Choice of biaxial strain in the (001) plane for a target density of WMoSe2S2 (Pm)

We search for the biaxial strain in the (001) plane that brings the density of WMoSe2S2 (Pm) to 7.114 g/cm³, within 0.020 g/cm³, using r2SCAN+D3(BJ) calculations in VASP 6.6.1. Only the settings 0, +1, +2 and +3 % are accessible to the calculations.

The first run, at 0 %, gives 7.220 g/cm³. The result so far is too high. The search continues on the side indicated by the fact that stretching a crystal usually lowers its density, with +2 % giving 6.995 g/cm³.

By linear estimate from the last two runs, the target lies at about +0.9 %. The run at +1 %, the nearest setting available, gives 7.106 g/cm³. The result is within tolerance, which ends the search after three runs.